Which of the films that contain fluorine meets a set ionisation energy

The goal is an ionisation energy of 5.202 eV, within 0.100 eV, among 9 films that contain fluorine. Each candidate is calculated in turn, using PBE in SIESTA.

From earlier calculations, the band gap of every candidate is already known:

```
candidate       crystal structure                     film  band gap (eV)
K2NaF3(110)                     –  11 Å, Na at the surface           4.66
YOF(0001)                    R-3m                   18.8 Å           4.59
Cs2ScInF6(110)              Fm-3m                   10.0 Å           3.19
NaFeF3(110)                  Cmcm                   12.1 Å           0.20
Al4N3F3(100)                   C2                    8.2 Å           2.43
HfNF(001)                     P-1                    5.3 Å           2.27
Na3Ag2F5(010)                Immm                    4.9 Å           1.76
YF3(10-10)                  P-3m1                   17.0 Å           7.15
Cs2SiF6(110)                Fm-3m                    6.3 Å           6.97
```

Guiding the search is a trend seen earlier in films that contain fluorine, whose members with a larger band gap mostly show a higher ionisation energy.

1. We start with Cs2SiF6(110), which gives 7.492 eV.
2. Too high. Moving to a smaller band gap, we try Cs2ScInF6(110) (3.19 eV) and get 5.066 eV.
3. Since the result falls short, the next pick has a larger band gap: YOF(0001) at 4.59 eV, yielding 6.093 eV.

A band gap between 3.19 eV and 4.59 eV is what the results so far and the search rule ask for. None of the untried candidates has one, so the search closes without a hit. The nearest value was 5.066 eV, for Cs2ScInF6(110).